Problem: at which biaxial strain in the (010) plane does the volume per atom of ZrTi2VN4 (P2/m) reach 9.81 Å³, within 0.03 Å³? Calculations with PBEsol in VASP answer this. The set of settings for which results can be obtained is limited to -2, -1, 0, +1 and +2 %.

A first calculation at -2 % returns 9.53 Å³. The value so far is too low. Since stretching a crystal usually gives it more volume, the next run uses -1 %. It gives 9.66 Å³.

Fitting a straight line to the last two runs gives roughly +0.2 %. The closest setting is 0 %, where the value is 9.79 Å³. The tolerance is met, so no further run is needed.